The search is for a crystal among 12 crystals of space group Pm whose longitudinal speed of sound is 7.217 km/s, within 0.200 km/s. Candidates are calculated one at a time with PBEsol in the unnamed plane-wave code. Previous calculations provide the volume per atom for all candidates.

| candidate | volume per atom (Å³) |
|---|---|
| Zr2TiPdSi4 | 15.83 |
| TaNbV2O10 | 12.92 |
| Si7C | 17.15 |
| In2AsP | 26.75 |
| Si2GeN4 | 11.07 |
| Al3GaAs2P2 | 21.55 |
| Lu3YO6 | 12.69 |
| GdY3Sc4O12 | 12.11 |
| Zr2TiNiSi4 | 15.15 |
| Al2In2As3P | 24.61 |
| Zr2TiPtSi4 | 15.82 |
| LaBr2Cl | 28.68 |

Among crystals of space group Pm, a larger volume per atom has mostly gone together with a lower longitudinal speed of sound in earlier results, and the choice of candidates follows this trend.

For Lu3YO6, the first candidate, the calculated longitudinal speed of sound is 4.905 km/s.

The value falls short of the target, so the search moves to a smaller volume per atom, taking Si2GeN4 (11.07 Å³). Its result is 9.512 km/s.

A straight line through the last two results puts the target at a volume per atom of about 11.88 Å³. Among the crystals left, GdY3Sc4O12 comes nearest, with 12.11 Å³, and it gives 7.297 km/s.

The value matches 7.217 km/s within the tolerance, so this is the crystal sought.